Goal: find the biaxial strain in the (001) plane at which the density of ScTaO4 (P2_1/c) reaches 6.773 g/cm³, within 0.010 g/cm³. Calculations with PET-OMat-S in UPET 0.3.1 are used to answer this. Only -3.6, -2.4, -1.2 and 0 % are available as settings for the runs.

Run 1, at 0 %, comes out at 6.689 g/cm³. With the value too low and the fact that stretching a crystal usually lowers its density, -2.4 % is the next setting to run. It yields 6.859 g/cm³.

A straight line through the last two runs reaches the target near -1.2 %. The nearest available setting is -1.2 %, which gives 6.776 g/cm³. That is within tolerance, so the search stops here.